### A search among crystals that contain chromium for a given mean nearest-neighbour distance

Which of 16 crystals that contain chromium reaches a mean nearest-neighbour distance of 2.72 Å, within 0.03 Å? Each candidate is calculated in turn with PBE in GPAW. The table gives the known mean atomic mass of each candidate.

| candidate | structure | mean atomic mass (u) |
|---|---|---|
| CrGa2B2 | Imm2 | 43 |
| HfCrCN | R3m | 64 |
| KCrH3 | cubic perovskite | 19 |
| CrW7 | C2/m | 167 |
| ZrCrAgS4 | P2/m | 54 |
| Ta2CrN3 | Immm | 76 |
| LaCrGe3 | P6_3/mmc | 82 |
| MnCrTe2 | R3m | 91 |
| Cr3InN | Pm-3m | 57 |
| CrAgS2 | R3m | 56 |
| Cr2AgBiO8 | I-4 | 46 |
| CrWN2 | I4mm | 66 |
| Ta2CrRuN4 | P3m1 | 71 |
| NbCrC | P3m1 | 52 |
| KCrSe2 | R-3m | 62 |
| MgCr4O8 | F-43m | 28 |

In crystals that contain chromium, as earlier results show, the mean nearest-neighbour distance mostly rises with the mean atomic mass, being larger where the mean atomic mass is higher, and the choice follows this.

For MgCr4O8, the first candidate, the mean nearest-neighbour distance comes out as 1.95 Å.

This result is too low, so a crystal with a higher mean atomic mass is taken next: LaCrGe3, with a mean atomic mass of 82 u. It gives 2.63 Å.

The last two results, joined by a straight line, point to a mean atomic mass of about 89 u. Of the remaining crystals, MnCrTe2, with 91 u, is closest and gives 2.71 Å.

With this value inside the tolerance, the search is complete after three runs.